The goal is the thickness of a film with (100) faces that brings the band gap of MgSiO3 (C2/m) to 3.336 eV, within 0.006 eV. We calculate with PBEsol in GPAW. A run is possible at 5.2, 10.3, 15.5 and 20.7 Å, and at no setting in between or beyond.

A first run at 15.5 Å returns 3.319 eV. Since the value is too low and one run gives no direction, the next run goes to 20.7 Å. It returns 3.335 eV. The target, 3.336 eV, is reached within the tolerance, and the search stops.